I go through 10 crystals of three elements one by one, calculating the longitudinal speed of sound with PET-OMAD-S+D3(BJ) in UPET, until one is within 0.100 km/s of 5.108 km/s.

Table of volume per atom for the candidates, taken from earlier calculations:

| candidate | structure | volume per atom (Å³) |
|---|---|---|
| Zn7Se3S4 | R3m | 19.917 |
| Al5AsP4 | R3m | 20.400 |
| Al5As2P3 | Imm2 | 20.828 |
| Ga2InSb3 | P3m1 | 29.427 |
| Ru4Si3Ge | R3 | 12.755 |
| Ga5In3N8 | P3m1 | 12.663 |
| AlGa2Sb3 | I-4m2 | 27.736 |
| ZnCd2S3 | Imm2 | 22.094 |
| Zn6SeS5 | P-4m2 | 19.150 |
| KTaO3 | cubic perovskite | 12.462 |

My choice follows earlier results for crystals of three elements, in which a larger volume per atom mostly came with a lower longitudinal speed of sound. For Ga5In3N8, the first candidate, the longitudinal speed of sound is 6.256 km/s. Too high, so next a crystal with a larger volume per atom: Zn7Se3S4, at 19.917 Å³. It gives 4.874 km/s. A straight line through the last two results puts the target at a volume per atom of about 18.689 Å³. Of the candidates left, Zn6SeS5 is nearest (19.150 Å³), and it gives 5.165 km/s. This is the crystal I was looking for, and the search ends after three runs.